Which of 11 crystals of three elements has a minimum direct gap of 1.5 eV, within 0.1 eV? To find out, the minimum direct gap is calculated with MS2 in GPAW for one candidate at a time. The crystal structures had been relaxed beforehand with PBEsol. For every candidate the mean atomic mass is known in advance. The values are given below.

```
candidate  structure  mean atomic mass (u)
CaZn3O4        P-43m                  37.5
GaAlAs2       Pmc2_1                  61.6
Al3InO6           R3                  29.2
ZrHfO4         P-4m2                  55.6
GaIn3O6           R3                  51.0
AlAuF4          Cmmm                  50.0
ScAlO3           R3c                  24.0
MgZn2S3        I-4m2                  41.9
SrSb2O6        P-31m                  47.5
Al3AsP2         P3m1                  36.3
AlInAs2          R3m                  72.9
```

Previous results for crystals of three elements indicate that a higher mean atomic mass mostly comes with a smaller minimum direct gap. Candidates are chosen with this in mind.

1. The search starts with MgZn2S3. Its minimum direct gap is 3.0 eV.
2. Since the value exceeds the target, the search moves to ZrHfO4, whose mean atomic mass of 55.6 u is higher. Its result is 4.7 eV.
3. The step to ZrHfO4 did not bring the value closer to the target, despite the rule of thumb. Evidently the mean atomic mass is not the only factor, and the search proceeds. Being too high, the value points to a higher mean atomic mass. Accordingly, AlInAs2 (72.9 u) is calculated next, giving 1.0 eV.
4. Since the value falls short of the target, the search moves to GaAlAs2, whose mean atomic mass of 61.6 u is lower. Its result is 1.5 eV.

Since this falls within the tolerance, the search is complete and this crystal is the answer.